## Finding the strain along a shortest lattice vector under uniaxial stress at which MoTe2 (single layer) reaches a chosen electron affinity

For MoTe2 (single layer), the question is what strain along a shortest lattice vector under uniaxial stress gives an electron affinity of 3.014 eV, within 0.002 eV. Runs at different settings were calculated in GPAW with PBE0@PBE. Before these calculations, the crystal structures were relaxed with PBEsol, which is another method. It should be kept in mind that runs are possible only at 0, +1.2, +2.4 and +4.8 %.

The first run, at +4.8 %, gives 3.205 eV.

Since the first result was too high and it came from the setting at the very end of the range, the search had to move in the only direction left. This led to +2.4 %, which gave 3.064 eV.

Following a straight line through the last two points, the target should be reached at about +1.5 %. At +1.2 %, the closest setting available, the result is 3.018 eV.

This moved in the right direction, but not by enough. A run further on, at 0 %, gives 3.014 eV.

Since this lies within the tolerance, no further runs are needed.